At which strain along [010] under uniaxial stress does BiSBr (Pnma) reach a volume per atom of 26.94 Å³, within 0.01 Å³? I worked this out with PET-OMat-S+D3(BJ) calculations in UPET 0.3.1. Runs are possible at 0, +1.2, +2.4 and +3.6 % and at no setting in between.

Starting at +2.4 %, the calculation gave 26.98 Å³. With the current value too high, and given that stretching a crystal usually gives it more volume, the sensible next step was 0 %. It produced 26.85 Å³. The last two runs, joined by a straight line, point to roughly +1.7 %. I used +1.2 %, the closest available, and it gave 26.92 Å³. Neither of the adjacent settings +1.2 % and +2.4 % gets within the tolerance, although 26.94 Å³ lies between what they give. The best of them is +1.2 %, with 26.92 Å³. By linear interpolation the target would be reached at about +1.6 %, which is not one of the available settings.

Below is a table of all the runs described above, in the order I made them.

| strain (%) | volume per atom (Å³) |
|---|---|
| 2.4 | 26.98 |
| 0 | 26.85 |
| 1.2 | 26.92 |